Matching a target formation energy among crystals that contain vanadium

Among 9 crystals that contain vanadium, one with a formation energy of -0.35 eV/atom, within 0.05 eV/atom, was sought. Candidates were calculated one after another with PBEsol, using CP2K.

Earlier calculations had given the mean nearest-neighbour distance for each candidate, listed in the table below.

| candidate | structure | mean nearest-neighbour distance (Å) |
|---|---|---|
| V2FeW | Heusler | 2.5549 |
| VSe | NiAs type | 2.5782 |
| NbVMo2 | F-43m | 2.7123 |
| VCoSi | half-Heusler | 2.3245 |
| Ba2ZrVO6 | P4/mmm | 2.1631 |
| TaVBi2O10 | Amm2 | 1.8939 |
| Ta2VAl9 | Fmmm | 2.6754 |
| V4P2C | P-62m | 2.1144 |
| TaVC2 | P4/mmm | 2.1452 |

In earlier results for crystals that contain vanadium, those with a larger mean nearest-neighbour distance tended to have a higher formation energy. Candidates were chosen with this in mind.

For the first candidate, Ba2ZrVO6, the result was -3.06 eV/atom. The result was too low, so a crystal with a larger mean nearest-neighbour distance was taken next: NbVMo2, whose mean nearest-neighbour distance is 2.7123 Å. It gave -0.09 eV/atom. A straight line through the last two results put the target at a mean nearest-neighbour distance of about 2.6642 Å. Of the remaining candidates, Ta2VAl9 came nearest, at 2.6754 Å, and it gave -0.29 eV/atom. To bring the value down, VSe was calculated next, its mean nearest-neighbour distance being 2.5782 Å and thus smaller. The result was -0.51 eV/atom. The search stopped at this point. Its guiding rule, applied to the results obtained so far, pointed to a mean nearest-neighbour distance between 2.5782 Å and 2.6754 Å. No untried candidate had a mean nearest-neighbour distance in that interval. The nearest value found was -0.29 eV/atom, for Ta2VAl9.